## Finding the strain along [001] under uniaxial stress that gives ScInN2 (P4/mmm) the wanted transverse strain

This entry searches for the strain along [001] under uniaxial stress at which the transverse strain of ScInN2 (P4/mmm) is 0.420 %, allowing 0.040 %. PBEsol calculations in Quantum ESPRESSO supply the values. The setup allows runs at -1.5, -0.75, +0.75 and +1.5 %, with no settings in between or beyond these.

The first run, at +1.5 %, gives -0.390 %. So far the result is too low. It is known that a crystal that is stretched in one direction usually shrinks across it. That points to +0.75 % as the next setting, and it gives -0.201 %.

Linearly, the last two runs point to about -1.71 %. The run at -1.5 %, as close as the settings allow, gives 0.436 %. The target of 0.420 % is now met within the tolerance, so the search ends after three runs.